At which pressure does the maximum zone-centre phonon frequency without LO shift of LaSe (rock salt) come to 200.80 cm⁻¹, within 1.00 cm⁻¹? The question is addressed by calculations with PET-OMat-S, carried out in UPET 0.3.1. Runs can be carried out at 0, 1.5, 3 and 6 GPa, and at no other settings.

Starting at 1.5 GPa, the calculation returns 182.44 cm⁻¹. Because the value falls short of the target and one run gives no direction, the next calculation is made at 0 GPa, with the result 175.31 cm⁻¹.

A linear estimate based on the last two results gives about 5.4 GPa. At 6 GPa, the nearest available setting, the value is 201.29 cm⁻¹. Since the target of 200.80 cm⁻¹ is met within the tolerance, the search stops here.